# Picking a crystal from crystals of space group Fm-3m by its maximum zone-centre phonon frequency without LO shift

Which of these 13 crystals of space group Fm-3m has a maximum zone-centre phonon frequency without LO shift of 226.75 cm⁻¹, within 20.00 cm⁻¹? I calculated the maximum zone-centre phonon frequency without LO shift with PBE in SIESTA 5.4.2, one candidate at a time. I collected the volume per atom of the candidates from earlier calculations in this table:

```
candidate   volume per atom (Å³)
Nb3Mo                     17.494
ScF3                       9.582
TaW3                      16.623
SrTi2SnO6                 12.244
SrTi2PbO6                 12.408
Sr2MgBiO6                 14.411
LiScAg2Cl6                23.731
Ca3Mg                     35.344
Cs2YCuBr6                 33.136
Mg2ZrSnO6                 13.619
Li3Sb                     17.743
ZrVCl6                    29.539
W3Mo                      16.092
```

I chose the next candidate using a trend from earlier results for crystals of space group Fm-3m: where the volume per atom is larger, the maximum zone-centre phonon frequency without LO shift is mostly lower.

For ScF3, the first one I calculated, the maximum zone-centre phonon frequency without LO shift is 448.41 cm⁻¹. To bring the value down I chose TaW3, with a larger volume per atom (16.623 Å³). It gives 198.66 cm⁻¹. Linear estimate: volume per atom of about 15.831 Å³. Nearest candidate left: W3Mo (16.092 Å³), result 216.44 cm⁻¹. That matches the target of 226.75 cm⁻¹ within the tolerance, so this crystal is the one, found after three runs.